# Which strain along [0001] under uniaxial stress gives ScAl2N3 (P3m1) the wanted band gap

Finding the strain along [0001] under uniaxial stress at which the band gap of ScAl2N3 (P3m1) is 4.92 eV, within 0.01 eV, took several PBE0 calculations in VASP 6.6.1, which I describe below. I should add that the structures used here had already been relaxed with PBEsol. Runs are possible only at 0, +1, +2 and +3 %, so that is the set of settings to choose from.

The first setting was 0 %, with a result of 4.96 eV.

Since the starting run sat at the extreme end of the range and its result was already too high, the search could only move the other way. I tried +1 % next and got 4.92 eV.

Since this lies within the tolerance, the search was complete after two runs.